# Finding a crystal with a chosen band gap among crystals of four elements

Our goal is a crystal with a band gap of 3.05 eV, within 0.20 eV, chosen from 9 crystals of four elements. The calculations use GLLB-SC in GPAW 26.7.0, and we run them for one candidate at a time. The atomic positions and cell shapes come from an earlier relaxation with PBE.

We already know the mean atomic mass of every candidate. It is shown in the table below.

| candidate | structure | mean atomic mass (u) |
|---|---|---|
| Be2Cd2HgSe5 | P3m1 | 84 |
| Mg2Cd2TeSe3 | Pmm2 | 80 |
| Zr2HfTiO8 | P-42m | 45 |
| ScAlGa2O6 | Cm | 31 |
| MgZn2SeS2 | P3m1 | 50 |
| ZrHfTi2O8 | P1 | 41 |
| NaLiNb2O6 | R3 | 31 |
| CaZnCdTe3 | P3m1 | 100 |
| MgZn2CdO4 | Pm | 41 |

Among crystals of four elements, a higher mean atomic mass mostly goes together with a smaller band gap, as earlier results show. This gives us a useful hint for choosing the next candidate.

Our first choice is Mg2Cd2TeSe3, and the calculation gives 2.10 eV. Since the value is too low, a crystal with a lower mean atomic mass is chosen next. This is MgZn2SeS2, with 50 u, and it gives 3.09 eV. That is within the tolerance, which means we have found the crystal we wanted.